Looking through crystals that contain carbon for a suitable bulk modulus

Using MACE with MACE-MPA-0, the bulk modulus is calculated for one candidate at a time, to find which of 16 crystals that contain carbon has a value of 47 GPa, within 10 GPa. For each candidate, the volume per atom has been calculated before, and the values are given in the table below.

```
candidate,structure,volume per atom (Å³)
La3InC,Pm-3m,27.7
Ti3Al2Mo3C4,P3m1,12.3
Mn6GePbC2,P4/mmm,12.4
HfMoCN,R3m,11.0
Zr2Nb4C3N3,P3m1,11.5
Ta2NbCN2,Amm2,11.6
Zr3TaC4,Pm-3m,12.6
Sn5C3,P-43m,20.4
Si6GeSn2C3,Cm,17.3
Nb6CN2,P-31m,13.9
Ti2Mo2CN3,Imm2,10.0
VMnAlC,P3m1,11.5
ScMnBC,P4mm,11.0
In2Fe9GeC3,P-3m1,11.4
In4C3,R-3m,17.3
TaNb4C5,C2/m,11.4
```

Among crystals that contain carbon, the bulk modulus has mostly been found to decrease as the volume per atom becomes larger in earlier results, so this helped decide which candidate to try next.

The first calculation is for In2Fe9GeC3 and gives 212 GPa.

The result lies above the target, so Sn5C3 is tried next, as its volume per atom is larger (20.4 Å³). It gives 103 GPa.

Since the result is above the target, a crystal with a larger volume per atom is chosen next. This is La3InC, whose volume per atom is 27.7 Å³, and it gives 51 GPa.

The result is within the tolerance, which means this crystal is the answer, found after three runs.